We look for the pressure at which In2SbP (R3m) has a lattice parameter c of 21.2885 Å. A result within 0.0700 Å of this counts as a match. All runs use PET-OMat-S in UPET. It helps to know from the start that runs are possible only at 0, 2, 4 and 8 GPa and at no setting in between.

We begin at 0 GPa. This first run gives 21.9059 Å. The value so far is too high. We know that pressure usually shortens the lattice parameters, so the next setting should lie on the side this points to. We try 4 GPa, which gives 21.4091 Å. The value moved toward the target without reaching it. The next run goes further, to 8 GPa, and gives 21.0722 Å. Here no available setting gives the target. The neighbouring settings 4 GPa and 8 GPa give results on either side of 21.2885 Å, yet both fall outside the tolerance. The nearest result comes from 4 GPa, which gives 21.4091 Å. If we draw a straight line between the two results, it meets the target at about 5.4 GPa.